The question here is simple: which biaxial strain in the (001) plane gives AlGaIn2O6 (Cm) a minimum direct gap of 3.207 eV, to within 0.020 eV? We answer it step by step with mBJ calculations in VASP. Before these calculations, the crystal structures were relaxed with a different method, PBE. Runs are possible at 0, +1, +2 and +3 %, and at no other settings in between or beyond these.

At 0 %, the first run comes out at 3.643 eV. Our first run sat at one end of the range of settings, and the value it gave was too high. The only way forward is towards the other end, so we try +2 % next and obtain 3.378 eV. Using a linear estimate based on the last two runs, the target should lie at about +3.3 %. We try +3 %, the nearest available setting, which gives 3.214 eV. This is within the tolerance, so the search ends here.